We want to find the biaxial strain in the (100) plane at which Si3Ge (P-4m2) has an in-plane stress of 4.491 GPa, give or take 0.500 GPa. To find it, we run MACE-MPA-0 calculations in MACE. The available settings are limited to -3, -1.5, +1.5 and +3 %.

At -3 %, the first calculation yields -5.480 GPa. Our current value is too low, and more stretching needs more tensile stress. The search therefore moves to -1.5 %, which gives -2.675 GPa. From a straight line through the previous two runs, the estimate is about +2.3 %. The next run is at +3 %, as near to it as we can get, giving 4.639 GPa. The result falls within the tolerance, so the search is finished after three runs.